Here we search 11 films with (11-20) faces for one with a surface energy of 2.4 J/m², with a tolerance of 0.1 J/m². Each step is a PET-OMat-S calculation in UPET 0.3.1 for a single candidate. Before we start, it helps to look at the mean nearest-neighbour distance of each candidate, which is known from earlier calculations.

| candidate | crystal structure | film | mean nearest-neighbour distance (Å) |
|---|---|---|---|
| MnCdTe2(11-20) | P-3m1 | 4.2 Å | 2.8633 |
| HfMoC(11-20) | P3m1 | 4.7 Å | 2.0847 |
| BaPt(11-20) | NiAs type | 5.0 Å | 2.9450 |
| CoRh(11-20) | WC type | 5.3 Å | 2.4929 |
| NiPt(11-20) | R-3m | 5.3 Å | 2.5723 |
| NiPtRu2(11-20) | P3m1 | 8.1 Å | 2.5322 |
| SrGaCu2(11-20) | R-3m | 4.2 Å | 2.6136 |
| NbN(11-20) | WC type | 7.4 Å | 2.1495 |
| CuAgAuSn(11-20) | P3m1 | 6.3 Å | 2.6235 |
| Li4AlCu2Ag(11-20) | R-3m | 8.5 Å | 2.5648 |
| MoC(11-20) | WC type | 5.8 Å | 2.0829 |

For films with (11-20) faces, earlier results suggest that a larger mean nearest-neighbour distance usually goes with a lower surface energy. This helps us decide which candidate to try. To begin, we take BaPt(11-20), which gives 0.4 J/m². To bring the value up toward the target, we try CoRh(11-20), with a smaller mean nearest-neighbour distance of 2.4929 Å. The result is 2.4 J/m². We are now close enough to the target of 2.4 J/m², and this crystal is the one we wanted.